Among 13 crystals of three elements, a crystal with a minimum direct gap of 5.3 eV is sought, with a tolerance of 0.2 eV. Each candidate is calculated in turn, using HSE06@PBE in GPAW 26.7.0. Before these calculations, all structures were relaxed with PBE. The following table lists the mean atomic mass, which is known for every candidate.

| candidate | structure | mean atomic mass (u) |
|---|---|---|
| Zr3Si3N8 | Imm2 | 33.6 |
| YGaO3 | R-3c | 41.3 |
| K5LiF6 | P-3m1 | 26.4 |
| ZnCd3Te4 | P-43m | 114.1 |
| AlPO4 | P3_221 | 20.3 |
| GeSnO3 | C2/c | 47.9 |
| Cd5Pb3Te8 | Cm | 137.8 |
| K2AgBi | Cmcm | 98.8 |
| TlAgI2 | P4/mmm | 141.5 |
| MgSiAs2 | Pna2_1 | 50.6 |
| Rb2PtS2 | Immm | 86.0 |
| K2SnBr6 | P2_1/c | 75.1 |
| LiIO4 | I4_1/a | 33.0 |

Among crystals of three elements, a higher mean atomic mass mostly goes with a smaller minimum direct gap, as earlier results show. The search uses this to choose the next candidate.

The first calculation is for Cd5Pb3Te8. It yields a minimum direct gap of 1.7 eV.

A result that is too low calls for a lower mean atomic mass. The candidate K2SnBr6 has 75.1 u. It yields 2.8 eV.

Since the result is too low, K5LiF6 is chosen next for its lower mean atomic mass of 26.4 u. It yields 8.0 eV.

A straight line through the last two results puts the target at a mean atomic mass of about 51.7 u. Of the crystals left, MgSiAs2 comes nearest (50.6 u) and gives 2.2 eV.

Line through the last two results: mean atomic mass ≈ 37.7 u. Nearest candidate left is YGaO3 at 41.3 u. It gives 5.3 eV.

With this result, the target of 5.3 eV is met within the tolerance. The crystal sought has thus been found.